Calculations with MACE-MPA-0 in MACE are used to find the biaxial strain in the (001) plane at which the volume per atom of Co5NiPd (Cm) comes to 11.696 Å³, within 0.020 Å³. Calculations can be run only at the settings -2, -1, 0, +1 and +2 %, so the answer has to be taken from among these values.

A first run is made at −2 %. It gives 11.465 Å³. It is known that stretching a crystal usually gives it more volume. As the value obtained so far is too low, the search moves to −1 %, and the result there is 11.576 Å³. The last two results, joined by a straight line, reach the target at about +0.1 %. A run at 0 %, the nearest setting, gives 11.693 Å³. This is within the tolerance of the target, so the search ends after three runs.